Which of the crystals that contain oxygen has the wanted minimum direct gap

Which of 11 crystals that contain oxygen has a minimum direct gap of 0.922 eV, within 0.200 eV? To find out, the minimum direct gap is calculated with PBEsol+D3(BJ) in GPAW for one candidate at a time. The atomic positions and cell shapes had already been relaxed with PBEsol before the present calculations. As a guide, the following table lists the known mean atomic mass of each candidate.

| candidate | mean atomic mass (u) |
|---|---|
| Li2SnO3 (Cmc2_1) | 30.10 |
| Ba4Bi2O (I4/mmm) | 140.47 |
| RbTlO (P4/nmm) | 101.95 |
| AuSbO2 (P3m1) | 87.68 |
| Li2HIO (Pnma) | 31.56 |
| SiGeN2O (Cc) | 28.95 |
| Si2GeO6 (C2) | 24.98 |
| BeO (wurtzite) | 12.51 |
| GeO2 (P4_12_12) | 34.88 |
| AgNO3 (R-3c) | 33.97 |
| In2O3 (R-3c) | 55.53 |

For crystals that contain oxygen, earlier results indicate that the minimum direct gap is mostly smaller where the mean atomic mass is higher. The choice of candidates follows this trend.

1. Starting with AuSbO2, we obtain a minimum direct gap of 1.400 eV.
2. The result lies above the target, and we therefore turn to a crystal with a higher mean atomic mass: RbTlO, whose mean atomic mass is 101.95 u. It gives 1.020 eV.

This crystal therefore meets the target of 0.922 eV within the tolerance, and the search ends after two runs.